### Controlling the minimum direct gap of HfSe2 (CdI2 type) with the biaxial strain in the (0001) plane

Our aim is a minimum direct gap of 1.69 eV for HfSe2 (CdI2 type), within 0.01 eV, by choosing the biaxial strain in the (0001) plane. We find the right setting through r2SCAN+rVV10 calculations done with VASP 6.6.1. We are restricted here to a fixed set of settings, namely -3, -2, -1 and 0 %.

At -1 %, the first calculation yields 1.74 eV. The result exceeds the target, and we do not yet know which way to go. So we try 0 %, where the value is 1.78 eV. If we draw a straight line through the last two results, it meets the target near -2.2 %. We therefore run at -2 %, the closest available setting, and obtain 1.69 eV. Since this falls within the tolerance, the search ends after three runs.

The following table gathers every run discussed so far, listed in the order in which they were performed.

\begin{tabular}{lr}
\hline
strain (\%) & minimum direct gap (eV) \\
\hline
-1 & 1.74 \\
0 & 1.78 \\
-2 & 1.69 \\
\hline
\end{tabular}